A worked search: electron affinity across films with (11-20) faces

We have 8 films with (11-20) faces. We want one with an electron affinity of 2.87 eV, give or take 0.07 eV. Each candidate is calculated in turn, using HSE06 in VASP. Keep in mind where the structures come from. They were relaxed earlier with PBE.

Earlier calculations give the band gap of each candidate. They are listed below.

| candidate | crystal structure | film | band gap (eV) |
|---|---|---|---|
| In2SbAs(11-20) | R3m | 6.8 Å | 0.895 |
| Al2AsP(11-20) | R3m | 17.9 Å | 1.687 |
| CdHgTeSe(11-20) | R3m | 4.6 Å | 2.311 |
| GaInSb2(11-20) | R3m | 6.8 Å | 0.688 |
| Cs2RbTlI4(11-20) | – | 11 Å, Tl at the surface | 4.341 |
| Al3As2P(11-20) | P3m1 | 4.0 Å | 2.786 |
| Si3Sn(11-20) | P3m1 | 4.1 Å, H-capped | 3.413 |
| GaInP2(11-20) | P3m1 | 6.1 Å | 1.789 |

For films with (11-20) faces, past results show a trend. When the band gap is larger, the electron affinity is mostly smaller. We let this guide the search. First up: GaInP2(11-20). We get an electron affinity of 4.16 eV. Too high, so the next pick has a larger band gap. That is Si3Sn(11-20), at 3.413 eV, and it comes out at 2.53 eV. From a straight line through the last two results, we expect the target near a band gap of 3.074 eV. Among those left, Al3As2P(11-20) is nearest, with 2.786 eV. There we get 3.46 eV. So far, nothing fits. Our rule, applied to the results, narrows the band gap to the range from 2.786 eV to 3.413 eV. We have no untried crystal in that range. The best we found was Si3Sn(11-20), at 2.53 eV.